This search looked for the pressure at which SiO2 (P6_322) had a band gap of 5.61 eV, within 0.01 eV. All runs used PBE in Quantum ESPRESSO 7.5. Calculations were possible only at 0, 2, 4, 6 and 8 GPa, so the search was restricted to these settings.

The search began with a run at 8 GPa and a result of 5.70 eV.

The opening run sat at one end of the range of settings, and its result was too high. That left settings on one side only, and the run at 6 GPa that followed gave 5.66 eV.

A linear estimate from the last two runs put the target at about 3.5 GPa, so we ran at 4 GPa, the closest setting available. It gave 5.61 eV.

This was within the tolerance, and the search ended there.